### Target elastic constant C12 among crystals that contain indium

It is to be determined which of 14 crystals that contain indium reaches an elastic constant C12 of 124.2 GPa, with a tolerance of 4.0 GPa. The calculations are run one candidate at a time in SevenNet, with SevenNet-0. For reference, formation energy is listed below for all candidates, taken from calculations made earlier.

```
candidate   structure  formation energy (eV/atom)
CaInAsO        P6_3mc                      −1.410
Sc3InO6            R3                      −3.064
In5SbAs2P2        R3m                      −0.180
In2CS             R3m                       0.252
GaIn4As2P3      I-4m2                      −0.242
Li6AlIn5         P3m1                      −0.248
Sc3In2N5         R-3m                      −1.063
AlInCu2O4        R-3m                      −1.542
InCu4Ag         F-43m                      −0.001
MgAlInO4          R3m                      −2.434
InAg2Ge        P4/mmm                       0.100
InCu4Pd         F-43m                      −0.094
AlInO3            R-3                      −2.267
ScAlIn2N4        P3m1                      −0.670
```

For crystals that contain indium, earlier results indicate that the elastic constant C12 is mostly lower when the formation energy is higher. This trend was applied when selecting candidates.

First, ScAlIn2N4 is tried, giving 105.9 GPa.

Since the value is too low, a lower formation energy is looked for. Sc3In2N5 (−1.063 eV/atom) is chosen and gives 121.1 GPa.

This crystal matches the target of 124.2 GPa within the tolerance and is taken as the result of the search.